This search targets a minimum direct gap of 2.05 eV (within 0.02 eV) for MgZn4S5 (R3m) by varying the biaxial strain in the (0001) plane. All runs use PBE+D3(BJ) in VASP 6.6.1. The geometries come from an earlier relaxation with PBE, not from the method used for the properties. Only the settings -1.5, 0, +1.5 and +3 % could be computed, so the answer has to be chosen from among them.

At -1.5 %, the first calculation yields 2.19 eV. My first result, obtained at one limit of the settings, exceeded the target. With only one direction left to explore, I ran +1.5 % next and obtained 2.04 eV.

This matches the target of 2.05 eV within the tolerance, so I stopped the search after two runs. Between the runs, interpolation gives about +1.30 % as the setting for exactly 2.05 eV.